Target: a volume per atom of 24.5 Å³ for BaCaMg2Zn2 (Amm2), within 0.1 Å³. The setting varied is share of Mg replaced by Li, and each run uses PBE in SIESTA. Runs can be performed only at 0, 25, 50, 75 and 100 %.

Starting at 50 % gives 25.3 Å³. This is too high, and one run does not show which way to move, so a second run is made at 0 %. It gives 25.9 Å³. That moved away from the target. Going the other way, to 75 %, gives 24.9 Å³. The last step went the right way but not far enough, so the next run is at 100 %. It gives 24.5 Å³. That is close enough to 24.5 Å³, and the search finishes here.